We determine, with PBE in the unnamed plane-wave code, the strain along [100] under uniaxial stress at which Sc2InN3 (Immm) attains an electronic permittivity of 9.470 to within 0.005. The accessible settings are restricted to -3.6, -2.4, -1.2 and 0 %.

Starting at −1.2 % gives 9.503. A second point is needed, as the value is too high and its trend unknown. At −2.4 %, it is 9.472. This is within tolerance of the target, and no further runs are needed.